At which biaxial strain in the (010) plane does the minimum optical phonon frequency of Si3GeO8 (Cmmm) reach 205 cm⁻¹, within 2 cm⁻¹? Calculations with PBE in the unnamed code can answer this. Runs were possible at a fixed set of settings only. These were -3, -1.5, 0, +1.5 and +3 %.

The first run is at +1.5 %. It gives 213 cm⁻¹. The result is above the target. We need a second point to learn the direction. At +3 %, we get 220 cm⁻¹.

A linear estimate puts the target at roughly −0.2 %. We try 0 %, the nearest setting, and get 204 cm⁻¹. The target is reached, and the search ends after three runs.